**Finding the pressure that gives Y2GaInS6 (P-6m2) the wanted volume per atom**

We seek the pressure at which Y2GaInS6 (P-6m2) attains a volume per atom of 22.2 Å³ to within 0.1 Å³, determining it through PET-MAD-S 1.6 calculations in UPET. Because runs can be performed only at 0, 1.5, 3, 4.5 and 6 GPa, the discussion that follows is confined to these settings.

The search begins at 0 GPa, where the result is 23.7 Å³. The result so far was too high, and since pressure lowers the volume per atom, the next run used 3 GPa, which gave 22.9 Å³. Linear estimation from the two most recent results places the target near 5.6 GPa. The closest setting on offer is 6 GPa, where the result is 22.2 Å³. As this result falls within the tolerance around the target of 22.2 Å³, the search stopped at this point.

Taken together, these calculations are summarized below in the order in which they were made.

```
pressure (GPa)  volume per atom (Å³)
0                               23.7
3                               22.9
6                               22.2
```